Among 12 crystals of the Cu3Au type, the aim was to find one with a maximum atomic spin moment of 1.81 μB, within 0.10 μB. Each candidate was calculated separately with LDA (VWN) in FLEUR. For the geometry, structures that had previously been relaxed with PBEsol were used. The following table gives the density of states near the Fermi level of the candidates, which had been calculated earlier.

```
candidate  DOS within 0.2 eV of the Fermi level (states/eV per atom)
MnAl3                                                           0.57
CoPt3                                                           1.38
Ni3Pt                                                           1.73
MnZn3                                                           0.56
GdSn3                                                           0.70
GaFe3                                                           0.60
Mn3Pt                                                           1.42
MnPt3                                                           0.87
Fe3Ge                                                           0.89
Fe3Si                                                           1.15
Fe3Sn                                                           0.91
Fe3Pt                                                           1.39
```

Earlier results showed a trend for crystals of the Cu3Au type: those with a higher density of states near the Fermi level mostly had a smaller maximum atomic spin moment. This guided which candidate was tried.

The first candidate was MnZn3, with a calculated maximum atomic spin moment of 2.35 μB. To bring the value down, a candidate with a higher density of states near the Fermi level was needed. The choice was GdSn3, at 0.70 states/eV per atom, and its result was 6.81 μB. With GdSn3, the value moved away from the target instead of toward it. This showed that the density of states near the Fermi level alone did not decide the result, and the search was continued. To bring the value down, a candidate with a higher density of states near the Fermi level was needed. The choice was Ni3Pt, at 1.73 states/eV per atom, and its result was 0.62 μB. A linear estimate based on the last two results gave a density of states near the Fermi level of about 1.53 states/eV per atom. The closest remaining candidate, Mn3Pt at 1.42 states/eV per atom, gave 0.39 μB. The result for Mn3Pt did not follow the rule of thumb and moved away from the target. Other factors besides the density of states near the Fermi level must have played a part, and the search went on. Because the result was too low, the search turned to a lower density of states near the Fermi level. Fe3Si, with a density of states near the Fermi level of 1.15 states/eV per atom, gave 1.94 μB. The value was too high. The next candidate therefore had a higher density of states near the Fermi level: CoPt3, with 1.38 states/eV per atom, which gave 1.87 μB. This was the crystal that was being looked for, so the search ended.